Using PET-MAD-S 1.6+D3(BJ) in UPET, we searched for the strain along [100] under uniaxial stress giving a volume per atom of 10.84 Å³ for ZrTiO4 (Pc), to within 0.01 Å³. The available runs covered -0.75, 0, +0.75 and +1.5 % and no other settings.

The search began at 0 %, with a result of 10.87 Å³. So far the value had been too high. As stretching a crystal usually gives it more volume, the search continued at −0.75 %, where the result was 10.84 Å³. The value was within the tolerance, which ended the search.